## Adjusting the strain along [110] under uniaxial stress to set the density of BaHfZn2 (P4/mmm)

For BaHfZn2 (P4/mmm), the goal is a density of 8.16 g/cm³ within 0.01 g/cm³, and PBEsol calculations in VASP are used to find the strain along [110] under uniaxial stress that achieves it. Runs were possible at -2, -1, 0, +1 and +2 % and at no other settings, which limits the question to these points.

A first calculation at 0 % gives 8.21 g/cm³. The value so far was too high. Because stretching a crystal usually lowers its density, the next run used +2 %, which gave 8.11 g/cm³. Drawing a straight line through the last two results places the target near +1.0 %. The run at +1 %, the nearest possible setting, gives 8.16 g/cm³. This meets the target of 8.16 g/cm³ within the tolerance, and the search stops.

Each run described in this section appears in the table below, arranged in the order in which it was made.

```
strain (%)  density (g/cm³)
0                      8.21
2                      8.11
1                      8.16
```